Number of layers required for a target band gap in GeBiTe3 (P-31m)

The question here is at which number of layers the band gap of GeBiTe3 (P-31m) reaches 1.34 eV, within 0.03 eV. Calculations with r2SCAN+D3(BJ) in the unnamed plane-wave code are used to answer it. Runs are possible at 1, 2, 3 and 4 layers and at no other setting.

The first run, at 4 layers, gives 0.77 eV. The starting setting sat at the edge of what is available, and the value it produced is too low. That leaves only settings on one side. Running 2 layers next gives 1.00 eV. That step was in the right direction but too short. We go further, to 1 layer, which gives 1.36 eV. The value falls within the tolerance of the target, which completes the search in three runs.